Calculations with PET-OMat-S in UPET are used, one candidate at a time, to find which of 13 crystals that contain tin reaches an elastic constant C44 of 21.7 GPa, allowing 2.0 GPa. Earlier calculations give the mean nearest-neighbour distance of each candidate, as listed in the table below.

```
candidate            mean nearest-neighbour distance (Å)
SiSn (wurtzite)                                   2.6265
Sc3SnB (Pm-3m)                                    2.5210
InAuPdSn (F-43m)                                  2.9921
MnCo2RuSn2 (P-3m1)                                2.6173
Mg3SnTe2S2 (P4/mmm)                               2.7631
Mg2PtSn (P6_3/mmc)                                2.7240
Co3Ag3Sn2 (R-3m)                                  2.5897
SnPb2SeS2 (I4/mmm)                                2.9816
VGeSnC (P-4m2)                                    2.2287
Ge6SnPb (P3m1)                                    2.5822
YMgAuSn (F-43m)                                   3.0993
BaSnP2O8 (P-3m1)                                  1.7015
GaCo3SnS2 (R-3m)                                  2.2828
```

Earlier results for crystals that contain tin point to a tendency for the elastic constant C44 to be lower when the mean nearest-neighbour distance is larger, and the search makes use of this.

The search opens with InAuPdSn, for which the result is 9.4 GPa. To bring the result up, a crystal with a smaller mean nearest-neighbour distance is needed, and Mg2PtSn, with a mean nearest-neighbour distance of 2.7240 Å, gives 32.6 GPa. Following a straight line through the last two results, the target should lie at a mean nearest-neighbour distance of about 2.8500 Å. The nearest candidate still available is Mg3SnTe2S2, with 2.7631 Å, and it gives 20.9 GPa. This result lies within the tolerance, and the crystal is the one sought.